For SrTiO3 (cubic perovskite), which strain along [111] under uniaxial stress gives a mean nearest-neighbour distance of 2.110 Å, within 0.001 Å? We answer this with calculations in VASP 6.6.1, using r2SCAN. Calculations can be run only at the following settings: -4.5, -3, -1.5 and 0 %.

The search starts at 0 %. The result there is 2.119 Å. As things stand the result is too high. We know that stretching a crystal usually moves its atoms apart, and this points towards -3 %. That setting gives 2.102 Å. The last two points, joined by a straight line, reach the target at about -1.6 %. The closest available setting, -1.5 %, gives 2.110 Å. The value lies inside the tolerance, so the search finishes with three runs.

Taken together, the runs form the table below, arranged in the order in which they were made.

```
strain (%),mean nearest-neighbour distance (Å)
0,2.119
-3,2.102
-1.5,2.110
```